## Pressure and the entropy at 298 K of Au (fcc)

Sought here is the pressure at which Au (fcc) attains an entropy at 298 K of 47.76 J/(K·mol of atoms), within 0.10 J/(K·mol of atoms), as calculated with PET-OMAD-S in UPET 0.3.1. Runs are restricted to 0, 1.5, 3, 4.5 and 6 GPa, and no intermediate settings can be computed.

With the first setting, 6 GPa, the value is 45.90 J/(K·mol of atoms). Because the opening run already used the outermost setting and came out too low, the search could move in one direction only. The next run used 4.5 GPa, with the result 46.45 J/(K·mol of atoms). Drawing a straight line through the last two results puts the target near 0.9 GPa, so the next run is at 1.5 GPa. It gives 47.73 J/(K·mol of atoms). This lies within the tolerance, and the search ends here.